## Picking out one of the point defects in crystals that contain aluminium by its maximum gap near the Fermi level

Here we search 13 point defects in crystals that contain aluminium for one whose maximum gap near the Fermi level comes to 0.74 eV within 0.09 eV. Calculations with PBEsol in the unnamed code are run for one candidate at a time.

For each candidate, the distance to the site's neighbours is known from previous calculations. These values are collected here.

```
candidate      crystal structure                                                                defect  mean distance to neighbours (Å)
Ga3AlAs4                   P-4m2     Hg-doped, +1% biaxial strain in the (001) plane, cell of 32 atoms                             2.59
Al3In3SbAs3P2               P31m                                            Ga-doped, cell of 36 atoms                             2.49
LiZrAlPd                   F-43m                                            Ta-doped, cell of 32 atoms                             2.67
GaAlP2                      P3m1                                                              5.56% Se                             2.52
AlGa3In4N8                    Cm                                            Cd-doped, cell of 32 atoms                             2.21
AlGa2SbP2                   Imm2  Ge-doped, −2.25% biaxial strain in the (001) plane, cell of 30 atoms                             2.51
Mg2AlAgTe4                 I-42m                                            Zn-doped, cell of 40 atoms                             2.62
AlGa5As3P3                    Cm                                            Sn-doped, cell of 36 atoms                             2.55
Al4Bi2O9                    Pbam                                            Zn-doped, cell of 30 atoms                             2.05
Al2CuAgTe4                   I-4                                             P-doped, cell of 32 atoms                             2.33
Al2GaB2N5                    R3m                                            Ge-doped, cell of 40 atoms                             1.84
AlCuSe2                    I-42d                                             S-doped, cell of 32 atoms                             2.28
Al3InO6                       R3                                            Ge-doped, cell of 40 atoms                             1.93
```

Our choice was guided by earlier results for point defects in crystals that contain aluminium, which show that those with a larger distance to the site's neighbours mostly have a smaller maximum gap near the Fermi level.

1. We begin the search with Zn-doped Al4Bi2O9 and obtain a maximum gap near the Fermi level of 2.58 eV.
2. Since we are above the target, we look for a larger distance to the site's neighbours. For Hg-doped Ga3AlAs4 it is 2.59 Å, and the result is 0.38 eV.
3. This is too low, so we next take a crystal with a smaller distance to the site's neighbours: Ga-doped Al3In3SbAs3P2, whose distance to the site's neighbours is 2.49 Å. It gives 0.69 eV.

This crystal fulfils the target of 0.74 eV. It is the one we were looking for, found after three runs.